The study seeks the pressure at which WMoP2Cl2 (P-6m2) has a volume per atom of 16.42 Å³, within 0.06 Å³. We run PBE+D3(BJ) in VASP 6.6.1 to find it. Runs are available at 0, 1.5, 3 and 6 GPa and at no other setting.

The search begins at 0 GPa, which gives 16.77 Å³. With the value too high, the study turns to the side that the physics favours, because pressure lowers the volume per atom. It runs 1.5 GPa and obtains 16.41 Å³. With this the search reaches 16.42 Å³ within the tolerance and stops. Exactly 16.42 Å³ would follow, by interpolation between the runs, at about 1.46 GPa.